A search was made for the biaxial strain in the (0001) plane at which the volume per atom of Y2AlIn2N5 (R-3m) equals 12.78 Å³ to within 0.03 Å³, using PET-OMAD-S as implemented in UPET. Calculations are available only at 0, +1, +2 and +3 %, so the search is confined to these settings.

At 0 %, the initial run yields 12.37 Å³.

Because stretching a crystal usually gives it more volume, a result that is too low points to the side of the range where +1 % lies, and the run at that setting gave 12.55 Å³.

A linear estimate based on the two most recent runs places the target near +2.3 %, so the next calculation is made at +2 %, the closest available setting. It yields 12.72 Å³.

Since the change was in the right direction but too small, a run at +3 % follows, which gives 12.88 Å³.

The neighbouring settings +2 % and +3 % enclose the target of 12.78 Å³, yet both results miss it by more than the tolerance. The best available choice is therefore +2 %, which gives 12.72 Å³. A straight line between the two results meets the target near +2.4 %.